This part of the data set asks which of 9 crystals that contain aluminium has a mean nearest-neighbour distance of 2.62 Å, within 0.01 Å. The mean nearest-neighbour distance is calculated for one candidate at a time with PET-MAD-S 1.6 in UPET. Each candidate's mean atomic mass was available from the start and is listed below.

```
candidate     structure  mean atomic mass (u)
Ga3AlAs4           P3m1                 66.98
NbAl2Ni9         P4/mmm                 56.26
AlIn2As2N         I-4m2                 70.08
AlGa2As2N         I-4m2                 55.05
AlGaWO6         P-42_1m                 41.84
Al2SbAs          Pmn2_1                 62.66
Al2GaP3            P3m1                 36.10
Al4Bi2AsP            Pm                 78.97
Al2W       antifluorite                 79.27
```

Within crystals that contain aluminium, previous results show a link between the two properties: a higher mean atomic mass mostly means a larger mean nearest-neighbour distance. The next candidate is chosen with this in mind. First, Al2GaP3 is calculated. Its mean nearest-neighbour distance is 2.37 Å. The last result is too low, so a crystal with a higher mean atomic mass is next: AlGa2As2N, whose mean atomic mass is 55.05 u. It gives 2.25 Å. Contrary to the rule of thumb, AlGa2As2N moved the result away from the target. The mean atomic mass alone does not decide the outcome, and the search goes on. To bring the result up, the search picks a crystal with a higher mean atomic mass: Al2W (79.27 u). It gives 2.62 Å. This crystal fits the search, and no further candidates are needed.